In this section, the thickness of a film with (11-20) faces was sought at which the surface energy of IrRu (R-3m) reached 2.930 J/m² to within 0.004 J/m². The runs were made with PBE in VASP. Calculations could be performed at 4.1, 5.4, 6.8 and 8.1 Å, and at these settings alone.

At 6.8 Å, the first calculation yielded 2.919 J/m². The value was too low. Since one run alone did not indicate the direction, a second one followed at 8.1 Å, giving 2.929 J/m². This lay within the tolerance of the target, and the search ended there after two runs.